### Adjusting the share of Ti replaced by Zr to set the lattice parameter b of TiSiGe (F222)

For TiSiGe (F222), the aim was to find the share of Ti replaced by Zr at which the lattice parameter b came to 8.7897 Å, to within 0.0200 Å. This was done by calculations with PET-OMat-S, using UPET. No settings other than 0, 25, 50, 75 and 100 % could be used for the runs.

The search began at 50 %, where the value came out at 8.7024 Å.

As the result lay below the target and the direction was not yet known, a second run was made at 75 %. This gave 8.7879 Å.

It fell within the tolerance, so the search stopped at this point.